The volume per atom of crystals of three elements: a screening for a target value

Which of 10 crystals of three elements has a volume per atom of 20.279 Å³, within 0.300 Å³? Calculations with SevenNet-l3i5 in SevenNet are run for one candidate at a time. The following table gives the known mean atomic mass of each candidate.

| candidate | mean atomic mass (u) |
|---|---|
| NaCrO2 (R-3m) | 26.75 |
| NbMnP (Pnma) | 59.61 |
| EuNi2Ge2 (I4/mmm) | 82.92 |
| Al2CoO4 (spinel) | 25.27 |
| Ce2TiO6 (P-3m1) | 47.12 |
| SiGe3O8 (C2) | 31.16 |
| Mg2PdPt (Heusler) | 87.53 |
| GaFe2Co (Heusler) | 60.09 |
| BaCaH4 (Pmn2_1) | 30.24 |
| Tl3IrF6 (Fm-3m) | 91.93 |

In crystals of three elements, the volume per atom has mostly increased with the mean atomic mass in earlier results. The search relies on this tendency when choosing candidates. The search starts with Ce2TiO6, which gives 12.218 Å³. Too low a value calls for a higher mean atomic mass. The candidate Mg2PdPt, with 87.53 u, is calculated next and gives 16.053 Å³. This result is too low. A crystal with a higher mean atomic mass is taken next. This is Tl3IrF6, with a mean atomic mass of 91.93 u, and it gives 20.240 Å³. This crystal meets the target of 20.279 Å³ within the tolerance. Three runs were needed in total.